# Finding a crystal of the right Young's modulus among crystals that contain zinc

The question is which of 13 crystals that contain zinc has a Young's modulus of 44.3 GPa to within 2.0 GPa. The Young's modulus is obtained candidate by candidate from PET-MAD-S 1.6 calculations in UPET.

Earlier calculations provide the mean nearest-neighbour distance for each of the candidates, which we collect in the table below.

\begin{tabular}{lrr}
\hline
candidate & structure & mean nearest-neighbour distance (Å) \\
\hline
Zn3HgTe2Se2 & Cm & 2.56 \\
ZnCuAu & Imma & 2.59 \\
Zn5Te4Se & R3m & 2.59 \\
ScZn2Te3F & P-6m2 & 2.68 \\
Zn8Se3S5 & P3m1 & 2.36 \\
TaZn2BAs4 & I-4 & 2.25 \\
Mg3Zn6Cd3Se8S4 & Cm & 2.43 \\
Th2Zn & I4/mcm & 3.05 \\
Zn3BeSeS3 & R3m & 2.26 \\
LaZn & CsCl type & 3.24 \\
K4ZnAs2 & R-3m & 2.90 \\
ZnCdSn6Te8 & I4/mmm & 3.05 \\
Li4Zn4SbP3 & P-43m & 2.52 \\
\hline
\end{tabular}

Earlier results for crystals that contain zinc show that those with a larger mean nearest-neighbour distance mostly have a lower Young's modulus, and we use this to guide the choice of the next candidate.

The search starts with Zn3HgTe2Se2, for which the result is 55.1 GPa.

The value is too high. A larger mean nearest-neighbour distance should help, so we take ScZn2Te3F, whose mean nearest-neighbour distance is 2.68 Å, and obtain 44.6 GPa.

The search is thus finished after two runs, since this crystal is the one we set out to find.